**Exercise: finding a wanted minimum direct gap among crystals of 5 elements**

We are given 11 crystals of 5 elements. We look for one whose minimum direct gap equals 5.306 eV to within 0.100 eV. Each candidate is calculated separately with rSCAN in GPAW. The crystal structures were relaxed beforehand with PBEsol.

Each candidate's mean atomic mass is given below. These values are known before the search begins.

```
candidate	structure	mean atomic mass (u)
LaScAlInO6	I-4	42.17
Y3AgTeSeS3	P-6	75.26
Y3CuTeSeS3	P-6	70.33
CsRbZrI3Br3	C2	103.33
CsRbSnI3Br3	C2	106.39
BaSrZrTiO6	Pmm2	46.00
LiY3TeSeS3	P-6	64.05
CsRbTiI3Br3	C2	98.52
LaYScAlO6	I-4	39.57
KPH2SO3	Cm	19.02
LaScAlBiO6	I-4	51.58
```

Among crystals of 5 elements, a higher mean atomic mass mostly goes with a smaller minimum direct gap. This is known from earlier results. It helps us choose the next candidate.

We start with Y3AgTeSeS3. The calculation gives 1.990 eV.

The result falls short of the target. The next candidate should have a lower mean atomic mass. We take KPH2SO3, whose mean atomic mass is 19.02 u, and obtain 5.345 eV.

The crystal KPH2SO3 satisfies the target of 5.306 eV with 5.345 eV. The search used two runs.